The target is a lattice parameter a of 3.79 Å for LuF3 (P-3m1). A deviation of up to 0.01 Å is acceptable. We change the pressure and calculate with PET-OMat-S+D3(BJ) in UPET 0.3.1. Only the following settings can be chosen for a run: 0, 4, 8 and 12 GPa.

We begin at 0 GPa. The first run gives 3.85 Å. The current value is too high. Here the physics helps, since pressure usually shortens the lattice parameters. The next setting is therefore 8 GPa. It gives 3.75 Å.

Let us use a straight line through the last two results. It suggests about 4.8 GPa. The closest setting we can run is 4 GPa. The result there is 3.79 Å. This is within the tolerance. So the search stops here.